We search 16 crystals of four elements for a volume per atom of 16.2 Å³, allowing a tolerance of 0.8 Å³. Each candidate is treated individually with UPET at the PET-MAD-S 1.6 level. The following table gives the known mean atomic mass for all candidates.

```
candidate   structure  mean atomic mass (u)
Si5Ge3SnC3         Pm                 42.75
GaCuSeS            Cc                 61.08
AlGa2Sb2As       Imm2                 80.81
Li2AlCuAs2        R3m                 42.38
In4SeSO4         Pmmm                 63.43
Nb4SiCN2       I4/mmm                 54.97
Li2TaCo3O8       R-3m                 35.69
K2MgCl2F2      I4/mmm                 30.20
Cs2SnPbI6      P4/mmm                135.31
V2GaInO8           P2                 34.53
Y4P2SeS2        P-42m                 62.30
Cd4Te2SeS          Pm                101.98
LaVN2F2          Imma                 42.64
CsRe2BiO8       P-3m1                 70.19
Ga6As3P2N          Cm                 59.92
WMoSiC           Pmm2                 79.97
```

Within crystals of four elements, a higher mean atomic mass has mostly been found together with a larger volume per atom in previous results, and this observation informs which candidate is examined next.

1. The initial candidate, GaCuSeS, returns a volume per atom of 20.2 Å³.
2. With the result too high, Si5Ge3SnC3 is selected for its lower mean atomic mass (42.75 u). Its calculated value is 16.4 Å³.

This identifies the crystal sought, and no further candidates need to be examined.